Determination of the strain along [0001] under uniaxial stress that sets the density of NiTeSe (P3m1)

This section determines the strain along [0001] under uniaxial stress for which NiTeSe (P3m1) has a density of 7.67 g/cm³, with a tolerance of 0.01 g/cm³. The calculations were done with GPAW 26.7.0 at the PBEsol level. Calculations are available only at the following settings: -1, 0, +1 and +2 %.

The search starts at +1 %, with a result of 7.57 g/cm³. The last value is too low. Because stretching a crystal usually lowers its density, the search moves to -1 %. The result there is 7.66 g/cm³. This is within the tolerance, and the search ends.